**Finding the biaxial strain in the (010) plane at which ZrCl4 (P2/c) reaches a target mean nearest-neighbour distance**

We look for the biaxial strain in the (010) plane that brings the mean nearest-neighbour distance of ZrCl4 (P2/c) to 2.3900 Å (tolerance 0.0007 Å), calculating with PBE+D3(BJ) in GPAW. The choice is limited to -2.4, -1.2, 0, +1.2 and +2.4 %. Settings in between can't be run.

A first run at +1.2 % comes out at 2.3949 Å. The value so far is too high. Since stretching a crystal usually moves its atoms apart, the next setting to try is 0 %. It gives 2.3918 Å. Drawing a straight line through the last two results gives roughly -0.7 %. The nearest setting we can use is -1.2 %, and it gives 2.3885 Å. This search comes up empty. The results for -1.2 % and 0 %, which are next to each other, bracket 2.3900 Å, but neither is within the tolerance. -1.2 % gets closest, at 2.3885 Å. A straight line between them crosses the target at roughly -0.7 %.

Every calculation mentioned above appears below, in running order.

| strain (%) | mean nearest-neighbour distance (Å) |
|---|---|
| 1.2 | 2.3949 |
| 0 | 2.3918 |
| -1.2 | 2.3885 |